Finding the pressure at which GaInO3 (C2/m) reaches a target band gap

At which pressure does the band gap of GaInO3 (C2/m) reach 2.17 eV, within 0.02 eV? Calculations with r2SCAN in VASP answer this. Calculations can be done at 0, 4, 8 and 16 GPa and at no other setting.

Starting at 8 GPa, the result is 2.36 eV.

The value is too high. Since a single run does not show the direction, a second one follows at 0 GPa and gives 2.16 eV.

This agrees with 2.17 eV to within the tolerance, and the search is complete.

To reach exactly 2.17 eV, the setting would need to be about 0.40 GPa, as interpolation between runs shows.